The question here is at which share of Pt replaced by Pd the density of PtAs2 (Pa-3) reaches 9.9 g/cm³, within 0.1 g/cm³. Calculations with r2SCAN in VASP 6.6.1 are used to answer it. Only the settings 0, 25, 50, 75 and 100 % were available for the runs.

The first run, at 75 %, gives 8.5 g/cm³.

One run does not reveal in which direction a higher value lies, so a second run is made at 50 %. The result is 9.2 g/cm³.

The last two runs, joined by a straight line, place the target at about 25 %. At 25 %, the nearest setting to that, the result is 9.9 g/cm³.

The tolerance is satisfied at this point, which concludes the search.

The complete set of runs, arranged in the order in which they were made, is given in the table that follows.

| share replaced (%) | density (g/cm³) |
|---|---|
| 75 | 8.5 |
| 50 | 9.2 |
| 25 | 9.9 |